The question was which of 12 crystals of three elements comes to a band gap of 1.151 eV, within 0.200 eV. I calculated the band gap one candidate at a time with revPBE in Quantum ESPRESSO.

For each candidate, the mean nearest-neighbour distance is known from earlier calculations. Here they are:

| candidate | mean nearest-neighbour distance (Å) |
|---|---|
| SiGeO4 (I-4) | 1.66 |
| LiInSe2 (I-42d) | 2.62 |
| LiInTe2 (I-42d) | 2.83 |
| MgSiN2 (R-3m) | 2.00 |
| LiMg2Pt (Heusler) | 2.80 |
| Mg2AlPd (F-43m) | 2.82 |
| YAl2N3 (P3m1) | 1.97 |
| SiGeO4 (Cmmm) | 1.83 |
| VAlB4 (Pmmm) | 1.93 |
| TiCoSb (half-Heusler) | 2.57 |
| ScAl2N3 (P3m1) | 1.94 |
| CoRu2W (P-6m2) | 2.63 |

In earlier results for crystals of three elements, the ones with a larger mean nearest-neighbour distance mostly have a smaller band gap, so I picked candidates with that in mind.

For LiMg2Pt, the first one I calculated, the result was 0.000 eV.

Being too low, the result pointed to a crystal with a smaller mean nearest-neighbour distance. That was TiCoSb, at 2.57 Å, with a result of 1.050 eV.

That matches 1.151 eV, so this crystal is the one the search was after.